## Setting the lattice parameter c of CdCu2SnO4 (I4mm) through the pressure

Target: a lattice parameter c of 6.174 Å for CdCu2SnO4 (I4mm), within 0.030 Å. The setting varied is pressure, and each run is carried out with optB88-vdW in SIESTA. The workflow supports runs at the following settings only: 0, 5, 10 and 15 GPa.

The search begins with a run at 0 GPa. The result is 6.455 Å.

At this point the result is too high. It is known that pressure usually shortens the lattice parameters, so the search moves to 10 GPa, obtaining 6.106 Å.

With the target bracketed by 0 GPa and 10 GPa, the search continues at 5 GPa. The result is 6.250 Å.

No setting meets the tolerance. The target of 6.174 Å lies between the results for the neighbouring settings 5 GPa and 10 GPa, but neither is close enough. The nearer is 10 GPa, at 6.106 Å. A straight line between the two results reaches the target at about 7.6 GPa.